# Screening crystals of four elements for a target mean nearest-neighbour distance

The task was to identify which of 11 crystals of four elements has a mean nearest-neighbour distance of 2.4776 Å within 0.0400 Å. The mean nearest-neighbour distance was computed successively for individual candidates with optB88-vdW in SIESTA.

The mean atomic mass of each candidate is already known and is listed below.

```
candidate            mean atomic mass (u)
Cd4SiSnO8 (P2/m)                     51.7
La6GaIn8Ge (I4/m)                   118.4
Mg2ZrGeN4 (Cm)                       33.6
SrHf2PbO6 (P4/mmm)                   74.8
Y2TiPbO6 (R32)                       52.9
ZrHgCO (P3m1)                        80.0
La2TlCdAg4 (P4/mmm)                 128.3
LuYAl2O6 (P-3m1)                     41.4
AlNiPtIr (R3m)                      118.2
AlGa2SbAs2 (I-4m2)                   73.0
AlGaInN3 (P3m1)                      42.3
```

Among crystals of four elements, a higher mean atomic mass has mostly been found together with a larger mean nearest-neighbour distance in earlier results, and the selection of candidates was guided accordingly.

1. We began with AlGaInN3, for which the mean nearest-neighbour distance is 1.9735 Å.
2. The value lies below the target. The next candidate, ZrHgCO, has a higher mean atomic mass of 80.0 u and gives 2.0670 Å.
3. With the value below the target, the search moved to AlNiPtIr, a crystal with a higher mean atomic mass (118.2 u), which gives 2.4912 Å.

As this value matches the target within the tolerance, the search ends with this crystal, after three runs in total.